### Finding the pressure that gives Sc2AlP3 (P-6m2) the wanted density

To find the pressure that brings the density of Sc2AlP3 (P-6m2) to 3.36 g/cm³, within a tolerance of 0.02 g/cm³, a sequence of PET-OMAD-S calculations was run with UPET 0.3.1. It should be kept in mind that the available settings are limited to 0, 2.5, 5, 7.5 and 10 GPa.

At 0 GPa, the initial calculation yields 3.26 g/cm³.

The result so far was too low, and since pressure raises the density, the next run used 2.5 GPa, which gave 3.35 g/cm³.

Since this meets the target of 3.36 g/cm³ within the tolerance, the search ended here, having required two runs in all.